Screening crystals of two elements for a target elastic constant C12

Target: an elastic constant C12 of 12 GPa, within 3 GPa, among 9 crystals of two elements. Each candidate is calculated in turn using PBE+D3(BJ) in ABINIT.

Earlier calculations give the following mean nearest-neighbour distance for each candidate.

| candidate | structure | mean nearest-neighbour distance (Å) |
|---|---|---|
| BP | zinc blende | 1.95 |
| InP | zinc blende | 2.55 |
| MgBr2 | CdI2 type | 2.67 |
| RbF | rock salt | 2.85 |
| CsCl | CsCl type | 3.59 |
| MgCl2 | CdI2 type | 2.50 |
| MgI2 | CdI2 type | 2.91 |
| ZnO | zinc blende | 1.98 |
| CsBr | CsCl type | 3.73 |

For crystals of two elements, earlier data link a larger mean nearest-neighbour distance to a lower elastic constant C12 in most cases, and this steers the selection. First comes CsBr. Its elastic constant C12 is 7 GPa. Below target. Next is CsCl, whose mean nearest-neighbour distance is smaller, at 3.59 Å. It returns 7 GPa. As the value is below the target, MgI2 is chosen next for its smaller mean nearest-neighbour distance of 2.91 Å. It yields 14 GPa. This crystal is the one sought, and the search ends.